### CoNiSiGe (Pmn2_1): locating a target mean nearest-neighbour distance as a function of biaxial strain in the (001) plane

For CoNiSiGe (Pmn2_1), the biaxial strain in the (001) plane yielding a mean nearest-neighbour distance of 2.299 Å to within 0.001 Å is sought. PBE calculations with VASP 6.6.1 are used for this purpose. No settings other than -3.6, -2.4, -1.2 and 0 % were available for the calculations.

An initial run at 0 % yields 2.308 Å. -2.4 % was tried next, because the value so far was too high and stretching a crystal usually moves its atoms apart. It gave 2.290 Å. Linear estimation based on the last two runs gives a setting of about -1.2 %. The run at -1.2 %, the closest available, results in 2.299 Å. With this value, the target of 2.299 Å is reached within the tolerance after three runs, and the search was stopped.